I searched for the pressure at which the calculated volume per atom of Na3SbS4 (I-43m) equals 22.237 Å³ within 0.080 Å³. All runs used r2SCAN in GPAW. I could run the calculations only at the following settings: 0, 0.5, 1 and 2 GPa.

A first run at 0 GPa resulted in 23.063 Å³.

It is known that pressure lowers the volume per atom. Because the current value was too high, this pointed to 1 GPa as the next setting, and the run there gave 22.239 Å³. The result meets the target of 22.237 Å³ within the tolerance, which ended the search after two runs.